Our task is to find, among 10 crystals that contain silicon, a crystal whose minimum direct gap equals 7.2 eV within 0.2 eV. Calculations with PBE0@PBE in GPAW 26.7.0 are carried out for one candidate at a time. All structures entered the calculations in the form obtained from an earlier relaxation with r2SCAN. Each candidate's mean atomic mass is known already, and the table below lists it.

```
candidate	mean atomic mass (u)
Zr3SiO8 (P2/m)	36
SnSiO4 (I-4)	35
Si2Ge (Imm2)	43
SiO2 (P6_422)	20
ZrSi2GeO8 (C2)	29
SiGeSn2O8 (I-4)	39
Si11Ge5 (Pm)	42
Mg2SiGeO6 (R3)	25
ZrSi3O8 (P-4m2)	25
Si15Ge (Amm2)	31
```

For crystals that contain silicon, earlier results indicate that the minimum direct gap is mostly smaller where the mean atomic mass is higher. The choice of candidate is guided accordingly. We begin with Si2Ge, for which the calculation gives 2.3 eV. The value lies below the target, which points to a crystal with a lower mean atomic mass. For Mg2SiGeO6, with 25 u, the result is 7.6 eV. Too high a value calls for a higher mean atomic mass. The next candidate is Si15Ge, at 31 u, and it yields 1.9 eV. As the result is too low, we proceed to ZrSi2GeO8, whose mean atomic mass of 29 u is lower. The calculation gives 7.3 eV. The result matches the target of 7.2 eV within the tolerance, so this is the crystal we were looking for.